Crystals of space group P-4m2 that contain sulfur: screening by mean nearest-neighbour distance

The aim is a mean nearest-neighbour distance of 2.5767 Å, within 0.0100 Å, among 10 crystals of space group P-4m2 that contain sulfur. Each candidate gets its own LDA calculation in GPAW.

Candidates and their known mean atomic mass:

```
candidate,mean atomic mass (u)
ZrTiS4,44.56
Al3CuAs2S2,44.81
Zn2TeS,72.60
CdZnS2,60.48
Hg2TeS,140.21
HgSnS2,95.86
ZnBeS2,34.63
MgHgS2,72.25
Cd2TeS,96.12
CuInS2,60.62
```

For crystals of space group P-4m2 that contain sulfur, past results show a higher mean atomic mass usually together with a larger mean nearest-neighbour distance. Candidates are picked accordingly. First candidate: Al3CuAs2S2, with a mean nearest-neighbour distance of 2.3317 Å. Too low. Next is Cd2TeS, which has a higher mean atomic mass (96.12 u), giving 2.5808 Å. Found it. This crystal meets the tolerance after two runs.